Search among 8 crystals of four elements for a band gap of 1.8 eV, tolerance 0.2 eV. Each candidate run separately with HSE06@PBE in GPAW. Before these runs, all structures were relaxed with r2SCAN. Mean atomic mass is already known for every candidate. Listed below.

| candidate | mean atomic mass (u) |
|---|---|
| RbK2SbCl6 (Fm-3m) | 49.81 |
| Si2GePbO8 (P3m1) | 38.67 |
| Si3GeN4O2 (P1) | 24.49 |
| Li2TaNbO6 (R3) | 38.37 |
| K2SnPbCl6 (P4/mmm) | 61.68 |
| SiGe2SnO8 (Cmmm) | 35.00 |
| ZnCdHgS3 (Cm) | 79.09 |
| Mg4ZrSnO8 (P2/m) | 31.08 |

We pick using a trend seen before in crystals of four elements. Those with a higher mean atomic mass mostly have a smaller band gap. The trend is not assumed beyond crystals of four elements. First calculation, Li2TaNbO6: 5.5 eV. The value is too high. With a higher mean atomic mass of 79.09 u, ZnCdHgS3 is next and gives 1.6 eV. The crystal we looked for is found. The search ends.